The target is a band gap of 1.88 eV for ZrHfSi2Ge4O16 (C2/m), with a tolerance of 0.01 eV. The biaxial strain in the (001) plane is varied between runs, each calculated with PBEsol in VASP 6.6.1. At settings other than -2.25, -1.5, -0.75 and 0 %, no runs could be done.

Starting at 0 %, one obtains 1.71 eV. Since the search began at an end of the range and the result there is too low, only one side of the range is left to examine. The calculation at -1.5 % gives 1.81 eV. A straight line through the last two runs reaches the target at about -2.55 %. The nearest available setting is -2.25 %, which gives 1.88 eV. This lies within the tolerance, and the search ends after three runs.